Finding the biaxial strain in the (111) plane for a set mean nearest-neighbour distance in Mn4Ni3Pd (Im-3m)

The search varies the biaxial strain in the (111) plane until the mean nearest-neighbour distance of Mn4Ni3Pd (Im-3m) matches 2.442 Å within 0.002 Å, using LDA in Quantum ESPRESSO. Only the settings 0, +1, +2 and +3 % are available for this search.

The initial setting is 0 %, and the result is 2.475 Å. The first result, from a setting at the end of the range, lies above the target. The remaining settings all lie on one side, and the search picks +2 % from them. This run returns 2.452 Å.

The last two runs, joined by a straight line, point to about +2.9 %. The search takes +3 %, the nearest available, and obtains 2.442 Å. This lies within the tolerance, so the search stops here.

The following table gives all runs in the order in which they were made.

\begin{tabular}{lr}
\hline
strain (\%) & mean nearest-neighbour distance (Å) \\
\hline
0 & 2.475 \\
2 & 2.452 \\
3 & 2.442 \\
\hline
\end{tabular}